In this part I wanted to find out which of 14 crystals of two elements has a mean nearest-neighbour distance of 2.722 Å, within 0.040 Å. I calculated the mean nearest-neighbour distance for one candidate at a time with MACE-MPA-0 in MACE 0.3.16. I started from the known mean atomic mass of the candidates, listed below.

```
candidate   structure  mean atomic mass (u)
TiO2         I4_1/amd                 26.62
Li3Hg           Fm-3m                 55.35
ZnPt             R-3m                130.23
TiS         NiAs type                 39.96
Au5Pd             R32                181.88
CrGa4           Im-3m                 66.18
IrRu7           P-6m2                112.46
Fe2Au3         I4/mmm                140.52
SrB6            Pm-3m                 21.78
Ta2B           I4/mcm                124.24
Ga2O3          P3_121                 37.49
CoF2           rutile                 32.31
PtSb        NiAs type                158.42
Fe3Au      Cu3Au type                 91.13
```

Among crystals of two elements, a higher mean atomic mass mostly goes with a larger mean nearest-neighbour distance, according to earlier results. This helped me decide which candidate to try. The first candidate I calculated was CoF2, and its mean nearest-neighbour distance came out as 2.081 Å. To bring the result up, I went to Ta2B, which has a higher mean atomic mass (124.24 u). Its result was 2.475 Å. Using the last two results for a linear estimate, I expected the target at a mean atomic mass of about 181.87 u. Among the remaining crystals, Au5Pd with 181.88 u was the nearest, and its result was 2.898 Å. I drew a straight line through my last two results, which reaches the target at a mean atomic mass of roughly 157.90 u. I therefore chose PtSb, whose mean atomic mass is 158.42 u, and got 2.792 Å. The straight line through the two most recent results meets the target at a mean atomic mass of about 142.93 u. The nearest candidate still left was Fe2Au3 (140.52 u), which gave 2.744 Å. So this is the crystal I was searching for, and I stopped at this point.